We look for the pressure at which GeSn3O4 (C2/m) has a band gap of 1.661 eV (to within 0.020 eV), using rev-vdW-DF2 in Quantum ESPRESSO. Runs can be performed at 0, 1.5, 3, 4.5 and 6 GPa, but not at any intermediate setting.

The first calculation, at 6 GPa, yields 1.339 eV. Starting from an extreme setting, the first result came out too low. This leaves the settings on one side only, and the next run, with 4.5 GPa, yields 1.393 eV. Going further in the same direction, to 1.5 GPa, yields 1.541 eV. Drawing a straight line through the latest two points puts the target near −0.9 GPa. At 0 GPa, the closest setting, the result is 1.654 eV. The result falls within the tolerance, and no further runs are needed.

The table below lists all runs described above, in the order in which they were made.

| pressure (GPa) | band gap (eV) |
|---|---|
| 6 | 1.339 |
| 4.5 | 1.393 |
| 1.5 | 1.541 |
| 0 | 1.654 |